# Search over pressure for a wanted lattice parameter a of W2SeO9 (P4/mmm)

The aim of this search is to find the pressure at which the lattice parameter a of W2SeO9 (P4/mmm) reaches 3.781 Å, within 0.001 Å. Each setting is checked by a calculation with PBE in Quantum ESPRESSO 7.5. No runs can be made between the listed settings, which are 0, 1.5, 3 and 4.5 GPa.

A first calculation at 3 GPa yields 3.790 Å.

The value obtained so far is too high. Because pressure usually shortens the lattice parameters, the search moves to 4.5 GPa, which gives 3.781 Å. With this, the target of 3.781 Å is met within the tolerance, and no further runs are needed.